## Which biaxial strain in the (010) plane gives Cd3Te2Se (Imm2) the wanted mean nearest-neighbour distance

Using VASP with r2SCAN, runs for Cd3Te2Se (Imm2) at different values of biaxial strain in the (010) plane are made until the mean nearest-neighbour distance comes within 0.001 Å of 2.709 Å. Only -1.5, -0.75, 0, +0.75 and +1.5 % are available as settings for the runs.

At 0 %, the first calculation returns 2.723 Å.

Because stretching a crystal usually moves its atoms apart, a value that is too high means stepping toward -1.5 %. Result: 2.709 Å.

That is within tolerance, so the search stops here.